The task was to set the strain along [100] under uniaxial stress so that FeCoNi2B4 (Pm) had a mean nearest-neighbour distance of 1.947 Å, within 0.001 Å. Calculations with PBE in VASP answered it. The answer had to come from runs at -3.6, -2.4, -1.2 and 0 %. Those were the only settings allowed.

A first run at 0 % came out at 1.953 Å.

So far the result was too high. It is known that stretching a crystal usually moves its atoms apart. That pointed to -2.4 % as the next setting. The run gave 1.937 Å.

The linear estimate from the last two runs was about -0.9 %. The nearest setting we could use was -1.2 %. There the value was 1.947 Å.

The result was close enough to the target of 1.947 Å. The search ended after three runs.